## Worked exercise: searching crystals of space group Pmmm for a given band gap

The task is to find, among 10 crystals of space group Pmmm, a crystal with a band gap of 1.89 eV, within 0.07 eV. The band gap is computed for one candidate after another, using PBE in SIESTA. The geometries used here come from an earlier relaxation with r2SCAN. The mean atomic mass of each candidate is already known. It is listed below.

```
candidate   mean atomic mass (u)
ZrTiO4                     33.85
HfTi3O8                    37.51
ZrHf7Si8                   97.83
YSc5N6                     33.14
Ba2LaCu3O7                 55.09
ZrTa3Si4                   93.30
HfTiO4                     48.39
Si2GeSnO8                  31.29
HfSi2GeO8                  36.27
HfTi5Si6                   48.86
```

For crystals of space group Pmmm, earlier results link the mean atomic mass to the band gap. A higher mean atomic mass mostly comes with a smaller band gap. The search follows this trend. First we take HfTi5Si6. Its band gap is 0.00 eV. Too low. Next comes Si2GeSnO8, with a lower mean atomic mass of 31.29 u. It yields 2.24 eV. The linear estimate gives a mean atomic mass of 34.04 u. The best match left is ZrTiO4, at 33.85 u. The calculation gives 1.87 eV. That is close enough to 1.89 eV. This crystal is our answer.